Our task concerns AlGaO3 (Cm). We look for the biaxial strain in the (001) plane at which its in-plane stress is -5.110 GPa, within 0.500 GPa. The calculations use PET-OMat-S and run in UPET. Only the following settings can be chosen for a run: -1.5, -0.75, +0.75 and +1.5 %.

At +1.5 %, the first calculation yields 5.355 GPa. The current value is too high. Here the physics helps, since more stretching needs more tensile stress. The next setting is therefore +0.75 %. It gives 2.751 GPa. Let us use a straight line through the last two results. It suggests about -1.51 %. The closest setting we can run is -1.5 %. The result there is -5.243 GPa. The result is close enough to the target of -5.110 GPa. We can stop the search now.